### Finding a crystal among crystals that contain cadmium that has the wanted band gap

Question: which of 12 crystals that contain cadmium reaches a band gap of 1.064 eV, to within 0.090 eV? Candidates are run one after another with HSE06@PBE in GPAW 26.7.0. The structures used here come from an earlier relaxation with PBEsol. The mean atomic mass is already known for every candidate and is listed below.

```
candidate          mean atomic mass (u)
Mg4Zn2CdHgS8 (Cm)                 49.84
Mg2CdO3 (Immm)                    34.84
ZnCd2TeS2 (Cm)                    80.32
Cd2SeS (P6_3mc)                   83.96
Mg2CdO3 (C2/m)                    34.84
Cd6TeSe4S (Cm)                    95.83
ZnCd5SeS5 (P3m1)                  72.23
ZnCdHgS3 (P3m1)                   79.09
Mg8ZnCdO10 (C2/m)                 26.61
Cd4Te3S (Cm)                     108.06
MgZn2CdTe4 (Cm)                   97.23
ZnCd4Se5 (Cm)                     90.99
```

Since earlier results for crystals that contain cadmium show a higher mean atomic mass mostly going with a smaller band gap, the search follows that pattern when choosing candidates.

Starting with Cd2SeS, we get 1.583 eV. Since that is too high, we pick MgZn2CdTe4, whose mean atomic mass is higher at 97.23 u. Its result is 2.047 eV. That went the wrong way: MgZn2CdTe4 is further from the target, which shows that the mean atomic mass doesn't decide everything. We carry on. Since that is too high, we pick Cd4Te3S, whose mean atomic mass is higher at 108.06 u. Its result is 1.121 eV. With 1.121 eV, Cd4Te3S reaches the target. It took three runs.